**Screening crystals of space group P3m1 by elastic constant C44**

Among 13 crystals of space group P3m1, I looked for one with an elastic constant C44 of 58.9 GPa, within 5.0 GPa, calculating one at a time with SevenNet-l3i5 in SevenNet. The table below collects the formation energy of the candidates from earlier calculations.

| candidate | formation energy (eV/atom) |
|---|---|
| LuYBi2O6 | −2.3177 |
| NaLiO2 | −1.1619 |
| AlBBiAs | 0.2688 |
| CoNiSbAs | −0.2302 |
| MnCoRu2Ge2 | −0.2020 |
| In2Cu9Au | 0.1704 |
| GeSnPbC | 0.7145 |
| CoNiRuGe6 | −0.1885 |
| HfNbCN | −1.1054 |
| AlGa2Sb2As | −0.2032 |
| TiTa2V5C4 | −0.5148 |
| ZrTi2Nb3N6 | −1.3268 |
| Al5NiPt4 | −0.7408 |

For crystals of space group P3m1, previous results suggest that the formation energy and the elastic constant C44 mostly move in opposite directions. Candidates with a higher formation energy should therefore have a lower elastic constant C44, and I chose on that basis. I started with CoNiSbAs, which gave 35.2 GPa. To bring the value up, I chose Al5NiPt4, with a lower formation energy of −0.7408 eV/atom, and it gave 58.9 GPa. Since this is within the tolerance, this crystal is the answer, found after two runs.